**Setting the bulk modulus of V (bcc) by means of share of V replaced by Cr**

The target is a bulk modulus of 287.5 GPa for V (bcc), with a tolerance of 4.0 GPa. The setting varied is the share of V replaced by Cr. Each run uses PBEsol in VASP. Calculations are available only at 0, 25, 50, 75 and 100 %.

At 0 %, the first run gives 197.8 GPa. A value that is too low came from the first run. That run used a setting at the end of the range. The remaining candidates all lie on one side. 50 % comes next. The result is 241.1 GPa. The last step went the right way but not far enough. The next run is at 75 %, further on. It gives 262.9 GPa. The value moved toward the target but did not reach it. A run further on, at 100 %, gives 285.2 GPa. The result matches the target of 287.5 GPa within the tolerance. No further run is needed.